# Matching a target refractive index within a set of crystals of three elements

Which of 9 crystals of three elements has a refractive index of 2.110, within 0.010? We calculate the refractive index with GAM in VASP 6.6.1, one candidate at a time. The table below lists the minimum direct gap for each candidate, taken from earlier calculations.

| candidate | structure | minimum direct gap (eV) |
|---|---|---|
| AgPN2 | I-42d | 2.79 |
| AlCuS2 | P6_3/mmc | 2.03 |
| Mg6Se5S | C2/m | 1.95 |
| NaPN2 | I-42d | 4.97 |
| CuPN2 | I-42d | 2.50 |
| AlAgO2 | P6_3/mmc | 2.19 |
| SrCa2S3 | P-3m1 | 3.34 |
| SrCa2Te3 | P-3m1 | 2.60 |
| SrCa2Se3 | P-3m1 | 2.95 |

We pick candidates with one trend in mind. In earlier results for crystals of three elements, a larger minimum direct gap mostly came with a lower refractive index.

First we calculate SrCa2Se3 and obtain 2.285. The value is too high, so we choose SrCa2S3, which has a larger minimum direct gap of 3.34 eV. The calculation gives 2.112. This is within the tolerance, so this crystal is the one we were looking for.